Matching a required mean nearest-neighbour distance within a set of crystals of three elements

The question is which of 10 crystals of three elements has a mean nearest-neighbour distance of 2.6017 Å, within 0.0300 Å. The mean nearest-neighbour distance is calculated for one candidate at a time with PBEsol in Quantum ESPRESSO 7.5. Values of mean atomic mass are known in advance for all candidates and are shown below.

\begin{tabular}{lr}
\hline
candidate & mean atomic mass (u) \\
\hline
SnSiO4 (I4\_1/a) & 35.1 \\
HfSi3O8 (C2/m) & 32.6 \\
ZnNiPd2 (P4/mmm) & 84.2 \\
Li3NbO8 (I-42m) & 20.1 \\
Ca2Mn3O8 (C2/m) & 28.7 \\
Au3Sn2Sb4 (P-3m1) & 146.2 \\
Al3Sb2P (Cmc2\_1) & 59.2 \\
Hf2NbN3 (I4/mmm) & 82.0 \\
Re3MoO12 (P4/mmm) & 52.9 \\
ScCuAs2 (P4/nmm) & 64.6 \\
\hline
\end{tabular}

Among crystals of three elements, mean atomic mass and mean nearest-neighbour distance mostly rise together according to earlier results. This trend was used to pick the next candidate.

Starting with HfSi3O8, a value of 1.8085 Å is found.

To bring the result up, ZnNiPd2 was tried, having a higher mean atomic mass of 84.2 u. It gives 2.5723 Å.

This is therefore the crystal that was being looked for, with the target of 2.6017 Å met within tolerance.